We search 10 crystals that contain gallium for a band gap of 2.10 eV within 0.10 eV, running WC in FLEUR on one candidate after another. The crystal structures come from an earlier relaxation with PBE. We have the mean atomic mass for all candidates in advance, as listed here.

| candidate | structure | mean atomic mass (u) |
|---|---|---|
| GaSb | P4/mmm | 96 |
| YScGa4N6 | Cm | 41 |
| Ga4AsP3 | P3m1 | 56 |
| AlGa2InSb4 | Pmm2 | 96 |
| ScGaN2 | P3m1 | 36 |
| GaAl3N4 | P-43m | 26 |
| MgGa4CdO8 | F-43m | 39 |
| YGa4InN6 | Cm | 47 |
| Ga5As2P3 | R3m | 59 |
| GaNi2Ru | Heusler | 72 |

Earlier results for crystals that contain gallium show that a higher mean atomic mass mostly goes with a smaller band gap. This guides the choice of the next candidate. The search begins with Ga4AsP3. Its band gap comes out at 0.81 eV. To raise the value, we pick a crystal with a lower mean atomic mass, GaAl3N4 at 26 u. It gives 3.25 eV. To bring the value down, we pick a crystal with a higher mean atomic mass, YGa4InN6 at 47 u. It gives 1.28 eV. The linear estimate from the last two results points to a mean atomic mass near 38 u. We take MgGa4CdO8 (39 u), the nearest of those left, and get 2.07 eV. That result matches the target within the tolerance, and this crystal is the one the search looks for.